The task is to find, among 10 crystals that contain indium, one with a band gap of 2.362 eV, within 0.100 eV. Candidates are calculated one after another with GLLB-SC in GPAW. Before these calculations, all structures were relaxed with a different method, PBEsol.

Each candidate is listed with its mean atomic mass, which is known beforehand.

```
candidate   structure  mean atomic mass (u)
YAl2InN4         Pmmm                 39.21
ZnIn2Se4          I-4                 87.27
GaInO3       P6_3/mmc                 46.51
Al2In2As3P       Fmm2                 67.42
Sc2InN3          Cmcm                 41.13
InI              Cmcm                120.86
Ga5InAs6           Cm                 76.08
Al2In2BAs5         Cm                 66.90
In2CdSe4        I-42m                 93.99
InAlN2           R-3m                 42.45
```

We can use a trend from earlier results for crystals that contain indium: those with a higher mean atomic mass mostly show a smaller band gap. First, Ga5InAs6 is calculated, with a result of 0.597 eV. The value is too low. YAl2InN4, whose mean atomic mass is lower at 39.21 u, comes next and gives 2.400 eV. This crystal therefore meets the target of 2.362 eV, and the search is complete.